Our task concerns B2PN (P-4m2). We look for the strain along [001] under uniaxial stress at which its uniaxial stress is -4.734 GPa, within 0.500 GPa. The calculations use LDA and run in SIESTA. Keep in mind that only a few settings are available. They are -1, -0.5, +0.5 and +1 %.

We begin at +0.5 %. The first run gives 2.419 GPa. The current value is too high. Here the physics helps, since more stretching needs more tensile stress. The next setting is therefore -1 %. It gives -4.653 GPa. The result is close enough to the target of -4.734 GPa. We can stop the search now.